Selecting among films with (010) faces by surface energy

Among 12 films with (010) faces, one is to be found whose surface energy equals 2.27 J/m² within a tolerance of 0.09 J/m². The candidates are calculated one after another, with PET-MAD-S 1.6+D3(BJ) in UPET 0.3.1.

The following values of the mean nearest-neighbour distance are available from earlier calculations.

```
candidate,crystal structure,film,mean nearest-neighbour distance (Å)
MgSiN2(010),Pna2_1,6.5 Å,1.7660
Cd2HgTe2Se(010),Imm2,4.6 Å,2.6870
Al2GaInN4(010),Cm,4.9 Å,1.8643
Al2In2As3P(010),Cm,10.3 Å,2.4421
Si2GeN4(010),P2_1/m,7.4 Å,1.6978
LaAs2(010),P2_1/c,3.4 Å,2.5889
Sc2InN3(010),Immm,4.5 Å,2.2059
ZnGeN2(010),Pna2_1,9.7 Å,1.8554
Lu2YN3(010),Immm,9.6 Å,2.3118
Cd5Se2S3(010),Cm,6.3 Å,2.5072
Y2ScAlN4(010),C2/m,4.9 Å,2.0881
SiGeO4(010),Cmmm,6.1 Å,1.7691
```

For films with (010) faces, earlier results indicate that the surface energy is mostly lower where the mean nearest-neighbour distance is larger. This trend is used in choosing the next candidate. The first candidate is Sc2InN3(010), and its surface energy is found to be 1.45 J/m². Since the result falls short of the target, the next candidate should have a smaller mean nearest-neighbour distance. Al2GaInN4(010) is chosen (1.8643 Å), and 2.21 J/m² is obtained. Since the target of 2.27 J/m² is met within the tolerance, this crystal is taken as the answer.